Using HISS+SOC in the unnamed plane-wave code, runs on ZnCu2GeSe4 (I-42m) are made at several values of strain along [110] under uniaxial stress until the minimum direct gap comes to 1.29 eV, within 0.01 eV. It should be recorded that runs were possible at 0, +1, +2 and +3 % and at no other settings.

Starting at 0 %, the calculation yielded 1.32 eV. Because the first run was made at the extreme setting and its result was too high, the search can proceed in one direction only. The run at +1 % followed and gave 1.29 eV. The target is thus met within the tolerance, and the search concludes.